For SrZnCdAs2 (P3m1), the biaxial strain in the (0001) plane is to be found at which the maximum zone-centre phonon frequency without LO shift comes to 186 cm⁻¹ ± 1 cm⁻¹. Each setting is calculated with PBEsol in VASP. Calculations are available only at the following settings: 0, +1, +2 and +3 %.

Starting at 0 %, the result is 192 cm⁻¹. The value obtained at the extreme setting used first is too high. This leaves only the settings on one side to be examined, beginning with +2 %, for which the calculation gives 181 cm⁻¹.

The last two runs, joined by a straight line, point to roughly +1.1 %. The closest setting that can be used is +1 %, and it yields 186 cm⁻¹. That is within the tolerance, and no further run is needed.